Which of 12 crystals of the Cu3Au type that contain iridium has a lattice parameter a of 3.834 Å, to within 0.006 Å? To answer this, the lattice parameter a is calculated for individual candidates in turn, using PET-OMAD-S in UPET.

Each candidate is listed below together with its known mean atomic mass.

```
candidate  mean atomic mass (u)
ZrIr3                       167
Cu3Ir                        96
PdIr3                       171
RhIr3                       170
HfIr3                       189
TiIr3                       156
Rh3Ir                       125
IrRu3                       124
Ir3Ru                       169
PtIr3                       193
TaIr3                       189
CuIr3                       160
```

For crystals of the Cu3Au type that contain iridium, earlier results indicate that the lattice parameter a is mostly larger where the mean atomic mass is higher. This trend is used to select the next candidate. Starting with CuIr3, the calculation yields a lattice parameter a of 3.786 Å. To raise the result, the next crystal has a higher mean atomic mass: PdIr3, at 171 u. Its calculation gives 3.837 Å. The crystal sought has thus been found after two runs.